For AlCuO2 (R-3m), the share of Al replaced by In giving a band gap of 1.4 eV, within 0.1 eV, was sought. The runs used revPBE+D3 in SIESTA 5.4.2. The crystal structures had been relaxed with PBEsol before these calculations. Runs were available for 0, 33.3, 66.7 and 100 %, and only for these.

The first run, at 66.7 %, gave 0.8 eV. A second run was made at 100 %, because the value was too low and one run did not show the direction. This run gave 0.4 eV. Going the other way, the next run at 33.3 % gave 1.4 eV. This was within the tolerance, and the search ended after three runs.

The table below lists each run described above, in chronological order.

```
share replaced (%)  band gap (eV)
66.7                          0.8
100                           0.4
33.3                          1.4
```